# Pressure required for a target lattice parameter a in GeTe (R3m)

Search over pressure for GeTe (R3m). Goal: lattice parameter a 4.0699 Å ± 0.0040 Å. Each run uses LDA in GPAW. Runs are available only at 0, 1.5, 3 and 4.5 GPa.

Starting at 0 GPa, the calculation gives 4.1238 Å. Current result: too high. Because pressure usually shortens the lattice parameters, the search moves to 3 GPa. Result: 4.0679 Å. The result lies within tolerance. Total: two runs.